### Setting the shortest interatomic distance of GaAs (zinc blende) by varying the pressure

We search for the pressure that sets the shortest interatomic distance of GaAs (zinc blende) to 2.263 Å within 0.020 Å. Each run uses PBE in the unnamed code. Calculations are available only at -2, -1, 0, 1.8, 4.2, 4.5, 9, 18, 30, 45 and 60 GPa.

At 0 GPa, the first calculation yields 2.488 Å.
The result to date is too high. The next step follows from the fact that pressure usually brings the atoms closer together. Setting 1.8 GPa gives 2.465 Å.
Fitting a straight line to the last two points gives roughly 17.61 GPa. The nearest setting we can use is 18 GPa. It returns 2.335 Å.
A linear estimate from the last two runs points to about 26.97 GPa. We run the closest available setting, 30 GPa. This yields 2.276 Å.
The search is complete after four runs, as this result lies within the tolerance.

The following table records each run in the sequence in which it was carried out.

| pressure (GPa) | shortest distance (Å) |
|---|---|
| 0 | 2.488 |
| 1.8 | 2.465 |
| 18 | 2.335 |
| 30 | 2.276 |